Which of these 12 crystals of space group P-4m2 has a density of 3.45 g/cm³, within 0.10 g/cm³? We calculate the density one candidate at a time with PBE in the unnamed code. Here is the mean atomic mass of each candidate, which we already know:

```
candidate  mean atomic mass (u)
Cd4SeS3                    78.1
Al3InSb4                   85.4
Al3Pt                      69.0
AsP2                       45.6
AlBSb2                     70.3
Si2GeSn                    61.9
AgRuS2                     68.3
Ca2Se                      53.0
CdPb3Te2                  164.9
I                         126.9
K2TaO3                     51.2
AlIn3Sb4                  107.3
```

In earlier results for crystals of space group P-4m2, those with a higher mean atomic mass have tended to show a higher density, and we use that to choose the next candidate. The first candidate is AlIn3Sb4, and it gives 5.12 g/cm³. The value is too high, so we went for Al3Pt, which has a lower mean atomic mass of 69.0 u. It gives 6.47 g/cm³. The result for Al3Pt moved away from the target, against the rule of thumb, so the mean atomic mass is not all that matters. We carry on with the search. To bring the value down to the target, we chose a crystal with a lower mean atomic mass, namely AsP2 at 45.6 u. The result is 2.98 g/cm³. A straight line through the last two results puts the target at a mean atomic mass of about 48.8 u. Of the candidates left, K2TaO3 comes closest, with 51.2 u, and it gives 3.50 g/cm³. So this is the crystal we were looking for, and the search ends after four runs.